Using r2SCAN in VASP, I looked for the share of Lu replaced by Sc that brings the density of Lu8Te (P-62m) to 9.8 g/cm³, to within 0.3 g/cm³. I should say that runs are possible at 0, 37.5, 62.5, 87.5 and 100 % and at nothing in between.

The first run, at 100 %, gave 3.7 g/cm³. Next comes 62.5 %, with a result of 6.2 g/cm³. The reason for this choice is that the first run, at an end of the available settings, gave a value that was too low, which leaves only one side open.

The linear estimate from the two latest runs is about 8 %. At 0 %, the nearest setting available, the result was 9.9 g/cm³. That meets the target within the tolerance, so there was no need to go further. In all, the search used three runs.